## Finding the strain along [010] under uniaxial stress at which In3Ni2Au (Cmmm) attains a chosen mean nearest-neighbour distance

This section concerns the strain along [010] under uniaxial stress needed for the mean nearest-neighbour distance of In3Ni2Au (Cmmm) to reach 2.6909 Å, within a tolerance of 0.0008 Å. I ran PET-OMat-S calculations in UPET at successive settings. Calculations can be carried out only at the following settings: -1, 0, +1 and +2 %.

My first run used 0 % and gave a value of 2.6867 Å. The value obtained so far was too low. Since stretching a crystal usually moves its atoms apart, I chose +1 % as the next setting, which gave 2.6909 Å. This lies within the tolerance around the target of 2.6909 Å, so I ended the search after two runs.